**Finding the shear strain ε_xy that gives SiC (zinc blende) the wanted minimum direct gap**

At which shear strain ε_xy does SiC (zinc blende) have a minimum direct gap of 4.35 eV? We accept a deviation of 0.02 eV. The calculations use PBE in the unnamed code. Only the settings 0, +0.29, +0.57, +0.86, +1.14, +1.43, +1.71 and +2 % can be used for the runs.

At 0 %, the first run gives 4.53 eV. The first run used the setting at one end of the range, and its value is too high. Only settings on one side are left. The next run uses +0.86 %. It gives 4.36 eV. At +0.86 % we get 4.36 eV. This meets the target of 4.35 eV. It took two runs.